## Matching a set volume per atom within a group of crystals of space group P1

The task is to find a crystal among 14 crystals of space group P1 whose volume per atom is 14.47 Å³. A deviation of 0.70 Å³ is allowed. We calculate one candidate after another with MACE-MPA-0 in MACE. Each candidate comes with a known mean atomic mass. Here are the values.

| candidate | mean atomic mass (u) |
|---|---|
| ZnCd2Hg3Te6 | 138.13 |
| ZrHf2Sn3N8 | 65.46 |
| TiSi2GeN4O2 | 26.47 |
| NaLiLa2Ti4O12 | 34.56 |
| NaLiLa2Hf4O12 | 60.68 |
| GaInAg2TeSe3 | 95.60 |
| ZrTiSi2O8 | 26.94 |
| YScNb2O8 | 37.31 |
| SiO2 | 20.03 |
| Na7LiB4O10 | 16.87 |
| NaLi7B4O10 | 12.49 |
| TaNbSb2O10 | 48.38 |
| Ni2PtRuSi2Ge2 | 76.87 |
| Mg3ZnCd4O8 | 44.75 |

Earlier data on crystals of space group P1 help here. In these, the volume per atom is mostly larger where the mean atomic mass is higher. This tells us which candidate to try.

ZnCd2Hg3Te6 is calculated first. Its volume per atom is 35.58 Å³.

This is too high. So we pick a crystal with a lower mean atomic mass: YScNb2O8, with 37.31 u. It gives 11.99 Å³.

Draw a straight line through the last two points. It meets the target at a mean atomic mass of about 47.91 u. We take TaNbSb2O10, with 48.38 u, which gives 12.31 Å³.

The last result is too low. We therefore try NaLiLa2Hf4O12, whose mean atomic mass of 60.68 u is higher. This gives 13.27 Å³.

The last two results give a linear estimate. The target should lie at a mean atomic mass of about 76.06 u. Among those left, Ni2PtRuSi2Ge2 is closest at 76.87 u. It yields 14.24 Å³.

The tolerance is met. We have found the crystal we were looking for.